# Choosing the strain along [001] under uniaxial stress for a target uniaxial stress in ZnCd2Pt (P4/mmm)

The task is to find the strain along [001] under uniaxial stress at which the uniaxial stress of ZnCd2Pt (P4/mmm) reaches -2.2 GPa, within 0.2 GPa. We answer this with LDA calculations in VASP. The settings we are able to run are -2, -1, +1 and +2 %, and no others.

We start at +1 % and get 0.3 GPa. A value that is too high has to be corrected, and because more stretching needs more tensile stress, the correction means going to -2 %. That run gives -2.1 GPa. The result lies within the tolerance, which completes the search.